The question is which of 13 crystals that contain sulfur has a band gap of 0.83 eV, within 0.10 eV. The band gap is calculated for one candidate at a time with HSE06 in VASP. Before these calculations, all structures had been relaxed with r2SCAN.

For all candidates the mean atomic mass is known in advance, as shown in the following table.

```
candidate          mean atomic mass (u)
In4TeS3 (Pm)                      85.38
AgGaS2 (I-42d)                    60.43
Sn2Te3S (R-3m)                   108.71
GaInS2 (I4/mcm)                   62.17
TaS (I4_1md)                     106.50
MgCu2SnS4 (I-42m)                 49.79
Zn3SeS2 (P3m1)                    56.54
Cu2HgSnS4 (I-42m)                 71.83
ZnCdHgS3 (P3m1)                   79.09
ZnS (R3m)                         48.72
LaCS (C2/m)                       60.99
CuInS2 (I-42d)                    60.62
Zr3HfSe7S (C2)                    86.42
```

In earlier results for crystals that contain sulfur, those with a higher mean atomic mass have mostly had a smaller band gap, and this guides the choice here.

First up is AgGaS2, with a result of 2.28 eV.

As the result lies above the target, the search continues with Zr3HfSe7S, where the mean atomic mass is higher at 86.42 u, and obtains 0.88 eV.

This is the one we were after, which ends the search after two runs.